We have been determining, by calculation with LDA in CP2K 2026.2, which share of Se replaced by S gives Cd4TeSe3 (Cm) a lattice parameter c of 7.3522 Å to within 0.0100 Å. Only the settings 0, 33.3, 66.7 and 100 % were available for runs, and no values between them have been computed.

The search opened with a run at 33.3 %, which gave 7.4324 Å.

The result lay too high. To learn which way to move, we ran a second calculation at 66.7 %, giving 7.3558 Å.

The result matches the target of 7.3522 Å within the tolerance, and with two runs made the search was finished.